Among 11 crystals of four elements, one with a volume per atom of 11.56 Å³, within 0.70 Å³, was sought. Each candidate was calculated in turn with SevenNet-0 in SevenNet.

The following table lists the mean atomic mass of each candidate, which was known before any calculation.

| candidate | mean atomic mass (u) |
|---|---|
| TiGaInAs3 (P3m1) | 76.20 |
| Ca3Ta4SnO14 (R-3m) | 53.94 |
| YSc3AlN5 (R3m) | 32.08 |
| In6SbAsP4 (C222) | 84.12 |
| Ga2InSb2As (P3m1) | 95.45 |
| Cd8Te4Se3S (P3m1) | 104.92 |
| ScMn3Fe3Sn6 (P6mm) | 83.81 |
| HfSi2SnO8 (I-4m2) | 40.11 |
| Ba2LiScO4 (P4/mmm) | 48.82 |
| LaTiNO2 (Pmma) | 46.56 |
| ScPb2BiO6 (Fm-3m) | 76.43 |

In earlier results for crystals of four elements, those with a higher mean atomic mass mostly also had a larger volume per atom, and this trend guided the search.

Ca3Ta4SnO14 was taken as the first candidate. Its volume per atom was 13.49 Å³.

This was too high, so a crystal with a lower mean atomic mass came next: Ba2LiScO4, with a mean atomic mass of 48.82 u. It gave 17.75 Å³.

Against expectation from the mean atomic mass, the result for Ba2LiScO4 moved away from the target. The search continued with other candidates. To bring the value down, a lower mean atomic mass was needed. YSc3AlN5, with a mean atomic mass of 32.08 u, came next and gave 11.54 Å³.

With this, the crystal matching 11.56 Å³ had been found, after three runs.